Among 11 silicon-doped crystals, a crystal is sought whose maximum gap near the Fermi level is 0.903 eV, within 0.070 eV. Each candidate is calculated in turn with PBEsol, using VASP 6.6.1. For each candidate, previous calculations provide the distance to the site's neighbours, as shown below.

```
candidate	crystal structure	defect	mean distance to neighbours (Å)
Sc3AlN4	I4/mmm	Si-doped, cell of 32 atoms	2.12
Al2Ga3N5	Cm	Si-doped, cell of 30 atoms	1.78
CdGeO3	R-3c	Si-doped, cell of 40 atoms	1.84
La2O3	P-3m1	Si-doped, cell of 30 atoms	2.94
GaIn3O6	R3	Si-doped, cell of 40 atoms	1.85
K2SnAs2S6	P-3	Si-doped, cell of 33 atoms	2.06
Al2GaInN4	Pm	Si-doped, cell of 32 atoms	1.78
GaP	wurtzite	Si-doped, cell of 36 atoms	2.28
AlGa2N3	I-4m2	Si-doped, cell of 30 atoms	1.78
Al4InSb5	R3m	Si-doped, cell of 30 atoms	2.46
AlBO3	R-3c	Si-doped, cell of 40 atoms	1.65
```

Previous calculations on silicon-doped crystals show a tendency for the maximum gap near the Fermi level to be smaller when the distance to the site's neighbours is larger, and this informs the selection.

Starting with Si-doped Al2Ga3N5, the result is 2.514 eV. The result exceeds the target, so the search turns to a larger distance to the site's neighbours. With Si-doped GaP, whose distance to the site's neighbours is 2.28 Å, the value is 1.092 eV. By a linear estimate from the last two results, the target corresponds to a distance to the site's neighbours of about 2.35 Å. The nearest remaining candidate is Si-doped Al4InSb5, at 2.46 Å. It gives 0.881 eV. With the target at 0.903 eV, this result is close enough, and the search concludes with this crystal.